Minimum direct gap of CrSi2 (P6_422) as a function of strain along [0001] under uniaxial stress

The question is which strain along [0001] under uniaxial stress brings the minimum direct gap of CrSi2 (P6_422) to 0.721 eV, within 0.007 eV. It is answered with G0W0@PBE in VASP. Before these calculations, all structures had been relaxed with PBEsol. Values are available at -1.2, 0, +1.2 and +2.4 %. Other settings have no entries.

At 0 %, the first run gives 0.678 eV.

Too low. A single run gives no direction, so we try +1.2 %. The result is 0.724 eV. This is close enough to 0.721 eV. The search is complete.